The target is a Fermi velocity of 7.918 ×10⁵ m/s for Nb2CN (P4/mmm), within 0.004 ×10⁵ m/s, and the setting to find is the strain along [100] under uniaxial stress. The runs used r2SCAN in VASP. Runs are possible only at 0, +1.5, +3 and +4.5 %.

The first setting is 0 %. The result is 7.977 ×10⁵ m/s. With the first run at the limit of the range giving a value that was too high, every remaining setting lies on one side of it. Next in line was +1.5 %, which gave 7.947 ×10⁵ m/s. Drawing a straight line through the last two results puts the target near +2.9 %. I ran the nearest setting, +3 %, and got 7.919 ×10⁵ m/s. That is close enough to 7.918 ×10⁵ m/s, so no further runs are needed.